For YAg (CsCl type), the share of Ag replaced by Zn giving a volume per atom of 23.8 Å³ (within 0.1 Å³) is determined by a series of r2SCAN runs in VASP. Calculations are available for 0, 33.3, 66.7 and 100 % only.

A first run at 100 % gives 22.6 Å³. The first run was made at the extreme setting and gave a value that is too low, so only settings on one side remain. The next run, at 33.3 %, gives 23.5 Å³. Linear estimation from the last two results gives about 11 %. At 0 %, the nearest setting available, 23.8 Å³ is obtained. This is within the tolerance, and the search is ended.